# Finding the pressure at which Sb2TeSe2 (R-3m) reaches a chosen mean nearest-neighbour distance

This part asks at which pressure the mean nearest-neighbour distance of Sb2TeSe2 (R-3m) comes to 2.9172 Å, with a tolerance of 0.0010 Å. To answer this, calculations were run with rVV10 in the unnamed plane-wave code. Calculations can only be carried out at the following settings: 0, 0.5, 1 and 2 GPa.

A first run is made at 0 GPa, and it gives 2.9421 Å.

At this stage the value is too high. Since pressure usually brings the atoms closer together, the search moved to 0.5 GPa, and the calculation there gave 2.9359 Å.

Following a straight line through the last two points, the target should be reached at about 2.01 GPa. At 2 GPa, the closest setting available, the result is 2.9177 Å.

With this value inside the tolerance, the search is finished.

For reference, the runs described so far are summarised below in the order in which they were done.

| pressure (GPa) | mean nearest-neighbour distance (Å) |
|---|---|
| 0 | 2.9421 |
| 0.5 | 2.9359 |
| 2 | 2.9177 |